Tuning the ionisation energy of In2SeS (single layer) through the strain along the line at right angles to a shortest lattice vector under uniaxial stress

The aim is to find the strain along the line at right angles to a shortest lattice vector under uniaxial stress at which the ionisation energy of In2SeS (single layer) equals 6.328 eV to within 0.005 eV. I use LDA calculations carried out with VASP. The geometries come from an earlier relaxation with PBEsol, not from the method used for the properties. For this question I was limited to 0, +1, +2 and +4 %.

I start at 0 % and obtain 6.356 eV. My first result, obtained at one limit of the settings, exceeded the target. With only one direction left to explore, I ran +1 % next and obtained 6.330 eV. This is close enough to 6.328 eV to meet the tolerance, and I stopped there.